Goal: which of 10 crystals that contain tantalum has a density of states near the Fermi level of 1.1 states/eV per atom, within 0.1 states/eV per atom? Density of states near the Fermi level calculated one candidate at a time, with vdW-DF-cx in SIESTA 5.4.2. Each candidate already has a calculated mean nearest-neighbour distance. The values are below.

| candidate | mean nearest-neighbour distance (Å) |
|---|---|
| ZrTa3Si3Ge (Pm) | 2.54 |
| TaSiC2 (P-4m2) | 1.97 |
| TaSn (P6_3/mmc) | 2.74 |
| TaNbC2 (P4/mmm) | 2.23 |
| TaVS5 (Amm2) | 2.30 |
| Ti2TaNbN4 (P2/m) | 2.13 |
| TaWC (P3m1) | 2.14 |
| TaMoSe4 (P-6m2) | 2.58 |
| Hf3TaN4 (R-3m) | 2.24 |
| TaNbS5 (Amm2) | 2.38 |

For crystals that contain tantalum, a larger mean nearest-neighbour distance mostly goes with a higher density of states near the Fermi level. That is from earlier results. We use it to pick the next candidate. First calculation, TaSiC2: 0.2 states/eV per atom. Under target, so larger mean nearest-neighbour distance next. Candidate TaSn, mean nearest-neighbour distance 2.74 Å. Result: 1.1 states/eV per atom. This is the one. We stop here.